Dependence of the volume per atom of Al2Ga2GeO8 (Cm) on the strain along [001] under uniaxial stress

The question here is which strain along [001] under uniaxial stress gives Al2Ga2GeO8 (Cm) a volume per atom of 10.737 Å³, within 0.008 Å³. It is answered by a series of SevenNet-l3i5 calculations in SevenNet. Calculations are available only at the settings -2, -1, 0, +1 and +2 %.

Starting at -1 %, the calculation produces 10.720 Å³.

It is established that stretching a crystal usually gives it more volume. Since the value so far is too low, the search moved to 0 %, where the calculation gave 10.758 Å³. No setting satisfies the tolerance in this case. The results for -1 % and 0 %, which are neighbours among the available settings, bracket the target of 10.737 Å³ without either coming close enough. The best of them is -1 %, with 10.720 Å³. On a straight line between the two results, the target corresponds to about -0.6 %.